We search 14 crystals that contain germanium for a minimum direct gap of 0.92 eV, allowing a deviation of 0.20 eV. The calculations, one candidate at a time, use PBEsol in GPAW 26.7.0 with local orbitals. For each candidate we already know the mean atomic mass, as listed below.

| candidate | structure | mean atomic mass (u) |
|---|---|---|
| HfSi2GeO8 | C2/m | 36.27 |
| Si3GeO8 | P3 | 23.74 |
| GeTe | R3m | 100.11 |
| HfSi2Ge4SnO16 | C2/m | 37.49 |
| Si3GeO8 | C2 | 23.74 |
| Si2GeO6 | C222 | 24.98 |
| ZrGeO4 | C2/m | 37.98 |
| Mg2GeH2O5 | Imm2 | 20.33 |
| Si2GeSnO8 | C2/m | 31.29 |
| Sc2GeTe2Se2 | Imm2 | 82.24 |
| Tl2Ge2Br3Cl3 | P-4m2 | 90.01 |
| SiGe | P3m1 | 50.36 |
| SiGeSn2O8 | Pmmm | 38.84 |
| ZrSi2GeO8 | C2/m | 29.00 |

Earlier results for crystals that contain germanium show that those with a higher mean atomic mass mostly have a smaller minimum direct gap, and we use this to guide the choice of candidates. The first candidate is HfSi2GeO8, and the calculation gives 3.05 eV. Because the value is above the target, we look for a higher mean atomic mass and take Sc2GeTe2Se2 (82.24 u). Its result is 0.25 eV. That falls short of the target, so we move to SiGe, which has a lower mean atomic mass of 50.36 u. The calculation gives 0.84 eV. That makes this crystal the one sought, and no further candidates need to be checked.